**A target minimum direct gap among films with (11-20) faces**

We look for a minimum direct gap of 1.345 eV, within 0.080 eV, among 9 films with (11-20) faces. One crystal is calculated at a time. The method is r2SCAN, and the program is GPAW.

The following values of the mean nearest-neighbour distance were calculated earlier. There is one per candidate.

```
candidate	crystal structure	film	mean nearest-neighbour distance (Å)
Al2GaAs3(11-20)	P3m1	4.0 Å	2.389
GaAlAs2(11-20)	P3m1	4.0 Å	2.393
GeC5(11-20)	P3m1	8.3 Å	1.566
Ga2BAs3(11-20)	P3m1	7.7 Å	2.240
Cd2HgTeS2(11-20)	P3m1	8.6 Å	2.544
NaBeAs(11-20)	P6_3/mmc	9.6 Å	2.387
CsGeCl3(11-20)	R3m	3.9 Å	2.576
Si3C(11-20)	P3m1	6.7 Å	1.970
YTlS2(11-20)	R-3m	4.0 Å	2.701
```

Among films with (11-20) faces, a larger mean nearest-neighbour distance usually goes with a larger minimum direct gap. The search uses this to pick the next candidate.

The search starts with YTlS2(11-20). The result is 2.881 eV.

This lies above the target. Next is Ga2BAs3(11-20), whose mean nearest-neighbour distance is smaller, at 2.240 Å. Its result is 1.306 eV.

This matches the target of 1.345 eV within the tolerance. The search ends with this crystal.